For NaCNO (R3m), we search for the share of Na replaced by Li that yields a band gap of 4.52 eV within 0.02 eV, running PBE calculations in VASP. We restrict the runs to 0, 33.3, 66.7 and 100 %, and no intermediate settings are computed.

Starting at 100 %, we find 4.79 eV. With the first run at the edge of the range and its value too high, every remaining candidate lies on one side. The search turns to 33.3 % and obtains 4.53 eV. With this result inside the tolerance, the search concludes.